We seek, among 12 crystals of space group P4/mmm, a crystal whose degree of spin polarisation near the Fermi level is 49.74 %, to within 3.00 %. Candidates are calculated one after another with MS2 in VASP 6.6.1. A separate relaxation with PBEsol supplied the crystal structures. The mean atomic mass of every candidate is already known. The table lists it.

| candidate | mean atomic mass (u) |
|---|---|
| Co6PdPt | 81.89 |
| Ba2TaFeO6 | 60.74 |
| MnGa2Fe | 62.56 |
| La2VNiO6 | 48.34 |
| Fe5Co4Pd | 62.14 |
| La2VCuO6 | 48.83 |
| Fe6CoPt | 73.64 |
| MnGa2Ru | 73.86 |
| MnFePd6 | 93.66 |
| Nd2HgSnO6 | 70.38 |
| La2ScFeO6 | 47.46 |
| Fe5Co4Pt | 71.00 |

Among crystals of space group P4/mmm, a higher mean atomic mass has in earlier results mostly gone together with a lower degree of spin polarisation near the Fermi level. The search draws on this tendency.

A first calculation for La2ScFeO6 gives a degree of spin polarisation near the Fermi level of 99.94 %. The value lies above the target. A higher mean atomic mass is called for, and Fe6CoPt, at 73.64 u, gives 29.23 %. The straight line through the previous two results points to a mean atomic mass of about 66.05 u. The nearest candidate left is MnGa2Fe, whose mean atomic mass is 62.56 u. The result is 55.05 %. This is too high, so a crystal with a higher mean atomic mass comes next. It is Nd2HgSnO6, with a mean atomic mass of 70.38 u, and it gives 91.75 %. With Nd2HgSnO6, the search moves away from the target. The mean atomic mass clearly does not account for everything. We proceed nonetheless. Since the value is too high, the next candidate should have a higher mean atomic mass. For Fe5Co4Pt (71.00 u), the result is 50.35 %. This value is close enough to the target of 49.74 %. The search among the crystals ends here.